### The ionisation energy of films with (110) faces compared with a target value

Which of 10 films with (110) faces has an ionisation energy of 4.41 eV, within 0.20 eV? The ionisation energy is calculated with HSE06 in the unnamed plane-wave code, one candidate at a time. All structures were first relaxed with r2SCAN. Only then were the listed properties calculated, with a different method. The table below lists the band gap of each candidate, taken from earlier calculations.

| candidate | crystal structure | film | band gap (eV) |
|---|---|---|---|
| HfO2(110) | P4_2/mnm | 10.4 Å | 4.40 |
| Hf2InPt2Sb(110) | I-42d | 4.5 Å | 0.29 |
| TiNiGe(110) | half-Heusler | 9.9 Å | 0.35 |
| LuVO4(110) | I4_1/amd | 5.0 Å | 4.65 |
| Ti2GaPt2Sb(110) | I-42d | 10.7 Å | 0.23 |
| LaNiBi(110) | half-Heusler | 7.0 Å | 0.27 |
| Li2VO2F(110) | C2/m | 7.9 Å | 1.84 |
| TaCrO4(110) | I4_1md | 4.6 Å | 3.63 |
| Mg2Ge(110) | antifluorite | 9.0 Å | 0.77 |
| BeSnSb2(110) | I-42d | 14.9 Å | 0.44 |

For films with (110) faces, previous results suggest a simple guide: where the band gap is larger, the ionisation energy is mostly higher as well. The candidates are picked with this in mind.

For Hf2InPt2Sb(110), the first candidate, the calculated ionisation energy is 4.12 eV.

That is too low, so the next candidate has a larger band gap: BeSnSb2(110), with 0.44 eV. It gives 4.85 eV.

Because this is too high, we try TiNiGe(110), which has a smaller band gap (0.35 eV), and obtain 4.34 eV.

This crystal meets the target of 4.41 eV, and the search stops after three runs.